The target is a density of 5.278 g/cm³, within 0.100 g/cm³, and the candidates are 15 crystals that contain oxygen. Calculations with PBEsol in Quantum ESPRESSO 7.5 are run for one of them at a time.

The table below lists the known mean atomic mass of each candidate.

| candidate | mean atomic mass (u) |
|---|---|
| Cs2H2SeSO8 (Pc) | 36 |
| La2O3 (R-3c) | 65 |
| Ti2SiSnO8 (Pmmm) | 31 |
| NaReO4 (I4_1/a) | 46 |
| NbO2F (P4/mmm) | 36 |
| Li2MgC2O6 (R-3) | 14 |
| Zr2HfTiO8 (Imm2) | 45 |
| Mg3Cd2O5 (I-4m2) | 38 |
| AlO (Immm) | 21 |
| VFeO4 (Cmmm) | 28 |
| V4P2O (P-6m2) | 40 |
| SnTeO4 (Cmmm) | 52 |
| MgZn4O5 (I-4m2) | 37 |
| Na4TeSeO6 (P3) | 33 |
| TiSi2GeO8 (Imm2) | 25 |

In earlier results for crystals that contain oxygen, the mean atomic mass and the density mostly rise together: a higher mean atomic mass tends to come with a higher density. This informs which candidate we take.

1. Our first choice is Mg3Cd2O5. The result is 4.638 g/cm³.
2. That is too low, so we turn to a crystal with a higher mean atomic mass: Zr2HfTiO8, whose mean atomic mass is 45 u. It gives 6.197 g/cm³.
3. Treating the last two results as lying on a straight line, we expect the target near a mean atomic mass of 41 u. We take V4P2O, whose mean atomic mass of 40 u is closest, and get 5.283 g/cm³.

With this crystal the target of 5.278 g/cm³ is met, and the search ends after three runs.